The share of Ge replaced by As at which Ge (Pm-3m) reaches the wanted density

In this part we want to find the share of Ge replaced by As at which the density of Ge (Pm-3m) reaches 6.062 g/cm³, within 0.004 g/cm³. To answer this we ran calculations with PBE in CP2K 2026.2. Our choice was restricted to the settings we could actually run, which were 0, 50, 75 and 100 %.

We started at 0 % and got 5.941 g/cm³.

The value from the first run, at the extreme setting, was too low. With only one direction left to go, we moved on to 75 %. This run gave 6.050 g/cm³.

We moved in the right direction, just not far enough. Going on to 100 % gives 6.061 g/cm³.

That is within the tolerance, so the search stops here.